We have 13 crystals of space group Cm and want one with a maximum zone-centre phonon frequency without LO shift of 345.3 cm⁻¹, give or take 20.0 cm⁻¹. The maximum zone-centre phonon frequency without LO shift is obtained from PBE calculations in CP2K 2026.2, for one candidate after another. The mean nearest-neighbour distance of each candidate is known from earlier calculations and is listed below.

```
candidate,mean nearest-neighbour distance (Å)
Ge5Pb3,2.612
La2LuAlO6,2.088
Ta2As3P,2.596
AlIn5P2N4,2.179
Si5GeSn2,2.467
LiPSe2,2.372
SiSnC,2.061
VGaSb4Se10,2.511
Al3AgSn,2.838
CuAgGeS3,2.315
CrWP4,2.260
SiGe,2.400
Ge3TeSeS,2.624
```

For crystals of space group Cm, previous results suggest that the maximum zone-centre phonon frequency without LO shift is mostly lower where the mean nearest-neighbour distance is larger. The choice is guided by this.

The search begins with CuAgGeS3, which gives 366.6 cm⁻¹. To bring the value down, we pick SiGe, whose mean nearest-neighbour distance of 2.400 Å is larger. This yields 470.1 cm⁻¹. The result for SiGe runs against the guide and away from the target, which shows that the mean nearest-neighbour distance alone does not settle the matter. The search continues. To bring the value down, we pick Ta2As3P, whose mean nearest-neighbour distance of 2.596 Å is larger. This yields 337.4 cm⁻¹. This is the crystal we were looking for, and the search ends here.